I have 12 crystals that contain lithium to choose from, and I want one with a longitudinal speed of sound of 3.1 km/s within 0.2 km/s. I compute the longitudinal speed of sound for one candidate at a time, with SevenNet-l3i5 in SevenNet. The following table lists the known mean atomic mass for each candidate.

```
candidate           mean atomic mass (u)
LiCuO2 (C2/m)                       25.6
Li2NbVO6 (R-3)                      25.4
Li2Zn2AgAu (P-6m2)                  74.9
LiZnCu2 (P4/mmm)                    49.9
Li16Sb2N8O (R-3)                    17.9
LiSiBSe4 (I-4)                      51.7
LiNi2Si (P6_3/mmc)                  38.1
Sr3LiNbO6 (R-3c)                    41.7
NaLiTa2O6 (R32)                     48.8
Li2Al3CuO6 (C2/m)                   21.2
Li2AlGaO4 (C2/m)                    21.8
Li2TaNbO6 (Pmm2)                    38.4
```

Earlier results for crystals that contain lithium indicate that the longitudinal speed of sound tends to be lower when the mean atomic mass is higher, so I chose candidates with this in mind.

Starting with Sr3LiNbO6, I get 5.6 km/s for the longitudinal speed of sound. Since the result is too high, I moved to LiSiBSe4, whose mean atomic mass is higher at 51.7 u. The result is 3.7 km/s. Above target, so the next candidate is Li2Zn2AgAu, with a higher mean atomic mass of 74.9 u. It gives 3.2 km/s. This is the crystal I was looking for, so the search ends after three runs.